# Searching crystals of two elements for one with the wanted volume per atom

I looked for one of 10 crystals of two elements with a volume per atom of 13.4 Å³ within 0.7 Å³, calculating the candidates one by one with r2SCAN in VASP.

The table below lists each candidate together with its mean atomic mass, known beforehand.

| candidate | structure | mean atomic mass (u) |
|---|---|---|
| PbS | NiAs type | 120 |
| Hf2O | P6_3/mmc | 124 |
| BaH4 | C2/m | 28 |
| Bi2Te | I4_1/amd | 182 |
| NbTe4 | P4/mcc | 121 |
| LiBe | rock salt | 8 |
| PdSn | Pnma | 113 |
| TiSi2 | Cmcm | 35 |
| ZrSe2 | CdI2 type | 83 |
| TiSi3 | Fm-3m | 33 |

Among crystals of two elements, a higher mean atomic mass usually goes with a larger volume per atom, at least in earlier results. That steered which candidates I picked.

First up was ZrSe2, at 26.9 Å³. Since the result is above the target, I picked LiBe, whose mean atomic mass is lower, at 8 u. It came out at 13.2 Å³. So the answer is LiBe, at 13.2 Å³, found in two runs.